Which of 11 crystals that contain niobium has a formation energy of −1.5267 eV/atom, within 0.0700 eV/atom? The formation energy is calculated with PET-OMAD-S in UPET, one candidate at a time.

The table below gives the volume per atom of every candidate, taken from earlier calculations.

<table>
<tr><th>candidate</th><th>structure</th><th>volume per atom (Å³)</th></tr>
<tr><td>NbW2CN2</td><td>P-6m2</td><td>10.4</td></tr>
<tr><td>HfNbAlC</td><td>P-3m1</td><td>15.3</td></tr>
<tr><td>Nb5V2C3N4</td><td>Imm2</td><td>10.2</td></tr>
<tr><td>HfNbSiGe</td><td>Pmm2</td><td>17.0</td></tr>
<tr><td>TiNb2N3</td><td>Cmcm</td><td>10.1</td></tr>
<tr><td>ZrHfTi2Nb2N6</td><td>C2</td><td>10.5</td></tr>
<tr><td>ZrHf2Nb2N5</td><td>R3m</td><td>11.1</td></tr>
<tr><td>Ti2NbAl10W3</td><td>P4mm</td><td>15.2</td></tr>
<tr><td>Ti5NbN6</td><td>C2/m</td><td>9.5</td></tr>
<tr><td>NbVC2</td><td>P-6</td><td>11.0</td></tr>
<tr><td>NbW7</td><td>Pm-3</td><td>16.2</td></tr>
</table>

For crystals that contain niobium, earlier results indicate that a larger volume per atom mostly goes with a higher formation energy. The search uses this relation.

First, Ti2NbAl10W3 is calculated, with a formation energy of −0.2052 eV/atom. The result is above the target. The next candidate should have a smaller volume per atom, and TiNb2N3 (volume per atom 10.1 Å³) gives −1.5275 eV/atom. This matches the target of −1.5267 eV/atom within the tolerance. The crystal sought has been found.